For V2AlGaSe8 (C2) I looked for the biaxial strain in the (001) plane that gives a volume per atom of 25.158 Å³, accepting a deviation of up to 0.050 Å³. The calculations were done with PBEsol in the unnamed plane-wave code. For this check, calculations are possible at -1.5, -0.75, 0, +0.75 and +1.5 % only, and I cannot add intermediate settings.

Starting point: +1.5 %, with a result of 25.664 Å³. It is known that stretching a crystal usually gives it more volume. The value I have is too high, so I stepped to +0.75 % on the appropriate side and obtained 25.406 Å³.

The straight line through the last two results meets the target at about +0.03 %. At 0 %, the closest setting, the result is 25.145 Å³. This is close enough to the target of 25.158 Å³, and the search ends after three runs.